Using PBE in Quantum ESPRESSO, we determine at which strain along [0001] under uniaxial stress the transverse strain of AlAsO4 (P3_121) comes to 0.42 %, within 0.04 %. Calculations are available only at the following settings: -1.6, -0.8, +0.8 and +1.6 %.

A first calculation at +0.8 % yields -0.21 %. The value so far is too low. Since a crystal that is stretched in one direction usually shrinks across it, the next setting to try is -0.8 %, which gives 0.21 %. A linear estimate from the last two results puts the target near -1.60 %. We run the closest available setting, -1.6 %, and obtain 0.44 %. This is within the tolerance, so the search ends here.